For HgPbS2 (R3m), the aim is to find the pressure at which the change in volume per atom comes to −3.9 %, within 0.2 %, using LDA calculations in CP2K 2026.2. Within this work, runs are possible at 1.5, 3, 4.5 and 6 GPa and at no other settings.

The first run, at 6 GPa, gives −6.9 %. Because the opening run already used the outermost setting and came out too low, the search could move in one direction only. The next run used 3 GPa, with the result −3.8 %. Here the tolerance is met, and the search stops after two runs in total. Between the runs, interpolation places exactly −3.9 % at about 3.10 GPa.